# Finding a suitable effective electron mass among crystals of four elements

We have 12 crystals of four elements and want one whose effective electron mass is 0.396 mₑ, give or take 0.020 mₑ. The effective electron mass is calculated with the unnamed code at the PBEsol level, one crystal at a time. Before we begin, it helps to look at the band gap of each candidate, known from earlier calculations.

```
candidate   structure  band gap (eV)
MgBeGe2As4        I-4           0.50
Ba2Sc3GaO8         P3           3.26
Ba2SiGeN4         I-4           2.38
Cu2HIO           Pnma           0.55
Y3AlInN5         Imm2           0.83
Na2Al3AgO6       C2/c           2.07
Li2CdSnS4      Pmn2_1           1.92
Ga3AsP2O12         C2           3.82
ZrSi4GeN8          Pm           2.52
RbKNb2O6       P4/mmm           1.49
Ba2ZrTiO6        Amm2           2.77
Al2GeO4F2        Pnma           4.23
```

In earlier results for crystals of four elements, the band gap and the effective electron mass mostly rise together, with a larger band gap going with a larger effective electron mass. This tells us which candidate to pick.

1. We begin with Li2CdSnS4, which gives an effective electron mass of 0.256 mₑ.
2. Since the value is too low, we look for a larger band gap. ZrSi4GeN8 has 2.52 eV, and its result is 0.717 mₑ.
3. The last two results define a straight line that reaches the target at a band gap of about 2.10 eV. Na2Al3AgO6, with 2.07 eV, is the closest of the remaining crystals, and it gives 0.401 mₑ.

That falls within the tolerance, so the search among the crystals is complete.